Finding the pressure that gives Si2Ge2SnC (P3m1) a target density of states near the Fermi level

For Si2Ge2SnC (P3m1), the pressure giving a density of states near the Fermi level of 0.271 states/eV per atom within 0.001 states/eV per atom is sought through rev-vdW-DF2 calculations in Quantum ESPRESSO 7.5. The accessible settings are limited to 0, 2, 4 and 8 GPa.

We start at 8 GPa and obtain 0.353 states/eV per atom. Here the first setting, taken from one end of the range, gave too high a result. Consequently, the search moves to 4 GPa, which gives 0.282 states/eV per atom.

Further along, at 2 GPa, the result is 0.274 states/eV per atom. Still short of the target after a step in the right direction, the search continues at 0 GPa, yielding 0.271 states/eV per atom. The result agrees with the target of 0.271 states/eV per atom within the tolerance, and the search is complete.